Tuning the volume per atom of LaBiS2O (P4/nmm) by strain along [110] under uniaxial stress

Target: a volume per atom of 22.31 Å³ for LaBiS2O (P4/nmm), within 0.01 Å³. Variable: strain along [110] under uniaxial stress. Method: PET-MAD-S 1.6+D3(BJ) in UPET. The set of possible settings is fixed. It consists of -0.75, 0, +0.75 and +1.5 %.

First run: 0 %, giving 22.41 Å³.

Because stretching a crystal usually gives it more volume and the current value is too high, the next setting to try is −0.75 %. This yields 22.31 Å³. The tolerance is met. The search stops here.